In this section, the biaxial strain in the (001) plane was sought at which the density of Fe6SiGe (P4/mmm) reached 7.79 g/cm³ to within 0.01 g/cm³. The runs were made with SevenNet-0 in SevenNet 0.13.0. Calculations could be performed at -2, -1, 0, +1 and +2 %, and at these settings alone.

The search began at 0 %, where the value came out at 7.71 g/cm³.

The current result was too low. As stretching a crystal usually lowers its density, the setting was moved to −2 %, where the value came out at 7.81 g/cm³.

The target lay between the results at −2 % and 0 %, so the next run was made at −1 %, between the two. It gave 7.76 g/cm³.

No setting met the tolerance. The target of 7.79 g/cm³ fell between the results for the adjacent settings −2 % and −1 %, of which −2 % came closer with 7.81 g/cm³. Linear interpolation placed the target at about −1.6 %.